Using PET-OMAD-S in UPET 0.3.1, I vary the pressure until the volume per atom of PbSb2O6 (P-31m) is 13.684 Å³ to within 0.050 Å³. The settings open to me are 0, 2.5, 5 and 7.5 GPa, and nothing else.

Run 1 at 0 GPa: 14.743 Å³.

So far the result is too high. I know that pressure lowers the volume per atom, so the next setting to try was 2.5 GPa. It gave 14.342 Å³.

Drawing a straight line through the last two points puts the target near 6.6 GPa. At 7.5 GPa, the nearest available, the result is 13.694 Å³.

Close enough to 13.684 Å³. Search done.